# Finding the volume per atom that gives Ru (Pm-3m) its wanted pressure

This search asks at which volume per atom Ru (Pm-3m) reaches a pressure of 0 GPa, within 2 GPa. VASP with r2SCAN supplies the values. The available runs use 14.228, 15.436, 16.083, 16.702 and 17.321 Å³, and nothing lies in between.

The search begins at 17.321 Å³, which gives -20 GPa. The current result is too low. Since a smaller volume means a higher pressure, the next run moves to 16.702 Å³, which gives -14 GPa. Drawing a straight line through the last two results, we expect the target at about 15.26 Å³. The closest setting we can use is 15.436 Å³, which yields 1 GPa. That is close enough to the target of 0 GPa, and the search ends here.